For MoTe2 (single layer), we look for the biaxial strain in its plane that gives a mean nearest-neighbour distance of 2.7477 Å within 0.0010 Å, using PBE calculations in GPAW 26.7.0. The setup permits runs at 0, +1.2, +2.4 and +3.6 %. No intermediate or further settings enter the calculation.

At 0 %, the first calculation yields 2.7300 Å. The current value is too low. Since stretching a crystal usually moves its atoms apart, the search moves to +1.2 %, which gives 2.7384 Å. A straight line through the last two runs reaches the target at about +2.5 %. The nearest available setting is +2.4 %, and it gives 2.7474 Å. With this result inside the tolerance around the target of 2.7477 Å, the search concludes after three runs.